### Search over biaxial strain in its plane for a given mean nearest-neighbour distance of NiICl (single layer)

At which biaxial strain in its plane does the mean nearest-neighbour distance of NiICl (single layer) come to 2.5521 Å, within 0.0010 Å? Calculations with SevenNet-0 in SevenNet are used to answer this. Results can be obtained for -1, -0.5, 0, +0.5 and +1 %, and for no setting in between or beyond.

A first run at 0 % yields 2.5406 Å.

So far the result is too low. It is known that stretching a crystal usually moves its atoms apart. This points to +0.5 % as the next setting, and it gives 2.5464 Å.

A linear estimate based on the last two runs gives roughly +0.99 %. The next run uses +1 %, nearest to that, and yields 2.5524 Å.

The result lies close enough to the target of 2.5521 Å, so no further run is needed.